Finding the biaxial strain in the (001) plane for a target strain normal to the plane in BaSr3O4 (Pm-3m)

The workflow varies the biaxial strain in the (001) plane for BaSr3O4 (Pm-3m). It stops when the calculated strain normal to the plane is within 0.1 % of -0.6 %. All runs use r2SCAN in the unnamed plane-wave code. Only the settings -2, -1, +1 and +2 % are available for runs.

At -1 %, the first run gives 0.6 %.

The current value is too high. It is known that a crystal that is stretched in a plane usually gets thinner across it. The search therefore moves to +2 %, which gives -1.1 %.

Fitting a straight line to the last two runs gives an estimate of +1.1 %. The run is made at +1 %, the nearest available setting. The result is -0.6 %.

The result matches the target of -0.6 % within the tolerance. No further runs are needed.